Mean nearest-neighbour distance of ScInN2 (P3m1) as a function of share of In replaced by Ga

The question is at which share of In replaced by Ga the mean nearest-neighbour distance of ScInN2 (P3m1) comes to 2.0568 Å to within 0.0050 Å. It is answered by calculations with LDA in CP2K. No setting other than 0, 33.3, 66.7 and 100 % can be used in the runs.

The first run is made at 66.7 % and gives 2.0098 Å. With the result below the target and only one point available, a probe at 100 % follows and yields 1.9856 Å. Drawing a straight line through the two latest results puts the target near 2 %, so the next run is at 0 %. It gives 2.0951 Å. The last two runs, joined by a straight line, place the target at about 35 %. At 33.3 %, the nearest setting available, the result is 2.0557 Å. The result agrees with the target of 2.0568 Å to within the tolerance, so the search is complete after four runs.